We want the pressure that brings the volume per atom of BiClO (P4/nmm) to 18.4 Å³, give or take 0.1 Å³. Calculations with PBE+D3(BJ), run in CP2K, are used to find it. The set-up allows 0, 2, 4 and 6 GPa only, so any answer has to come from one of these.

The first run, at 0 GPa, gives 19.0 Å³. 2 GPa was chosen next because pressure lowers the volume per atom and the last value was too high. It comes out at 18.4 Å³. Inside the tolerance, so no further runs are needed. Two runs in all.